This section searches 13 films that contain indium for a band gap of 0.207 eV, within 0.050 eV. Calculations are done individually with the unnamed plane-wave code, using r2SCAN. Values of mean nearest-neighbour distance for each candidate, from earlier calculations, are listed below.

```
candidate         crystal structure                     film  mean nearest-neighbour distance (Å)
Al2In3As5(11-20)                R3m                    8.4 Å                                2.527
ZnInAsSe(11-20)                 R3m                   16.7 Å                                2.483
InMo3Te3(0001)               P6_3/m                    9.2 Å                                2.762
MnInCu4(10-10)               P6_3mc                    4.2 Å                                2.520
GaInP2(11-20)                  P3m1                    6.0 Å                                2.382
In2CO(11-20)                   P3m1                    3.7 Å                                2.087
In3P2N(11-20)                  P3m1                    5.9 Å                                2.321
AlGaInAs3(10-10)                  –   7 Å, As at the surface                                2.456
GaIn3P4(010)                     Cm                   10.2 Å                                2.444
In2Ag3(001)                       –  10 Å, In at the surface                                2.867
InAgO2(11-20)                  R-3m                    9.8 Å                                2.079
AlIn6(100)                        –  12 Å, In at the surface                                3.101
Zr3AlIn2(110)                P4/mmm                    8.7 Å                                3.010
```

In earlier results for films that contain indium, mean nearest-neighbour distance and band gap mostly change in opposite directions. Candidates are chosen accordingly.

The search starts with ZnInAsSe(11-20), which gives 1.212 eV. Too high. Moving to a larger mean nearest-neighbour distance, the next run is Zr3AlIn2(110) (mean nearest-neighbour distance 3.010 Å), with a result of 0.000 eV. Fitting a straight line to the last two points, the target corresponds to a mean nearest-neighbour distance near 2.920 Å. In2Ag3(001), at 2.867 Å, is the nearest candidate left and yields 0.000 eV. The result falls short of the target. The next candidate has a smaller mean nearest-neighbour distance: InMo3Te3(0001) (2.762 Å), which gives 0.196 eV. With this result the target of 0.207 eV is met. This is the crystal sought.